## Screening crystals that contain arsenic for a target minimum direct gap

The target is a minimum direct gap of 1.110 eV, within 0.060 eV. There are 14 crystals that contain arsenic to choose from. Each is calculated in turn with PBE+D3(BJ) in Quantum ESPRESSO. The crystal structures were relaxed beforehand with another method, PBEsol.

All candidates have a known mean atomic mass. The table gives these values.

| candidate | structure | mean atomic mass (u) |
|---|---|---|
| ZnSiAs2 | I-42d | 61 |
| ZnGeAs2 | I-42d | 72 |
| Al2AsP | R3m | 40 |
| Al4SbAs2P | Pm | 51 |
| CuAsC2O6 | R-3 | 26 |
| Al2AsP | Pmn2_1 | 40 |
| AlIn2As3 | P3m1 | 80 |
| Al2InSb2As | I-4m2 | 81 |
| Al4As3P | Pmm2 | 45 |
| GaAlAs2 | P3m1 | 62 |
| AlGaSbAs | R3m | 73 |
| Al3In2As5 | R3m | 69 |
| Ca3AsP | Pmm2 | 45 |
| AlB5As2P4 | Cm | 30 |

Among crystals that contain arsenic, a higher mean atomic mass mostly goes with a smaller minimum direct gap. This follows from earlier results and guides the search.

For Al2AsP (R3m), the first candidate, the calculated minimum direct gap is 2.203 eV. Since the value is too high, we move to a higher mean atomic mass. The candidate is AlGaSbAs (73 u), which gives 0.414 eV. Joining the last two results by a straight line points to a mean atomic mass near 60 u. ZnSiAs2 is nearest among those left, with 61 u, and gives 1.129 eV. This is the crystal we were looking for. No more candidates are needed.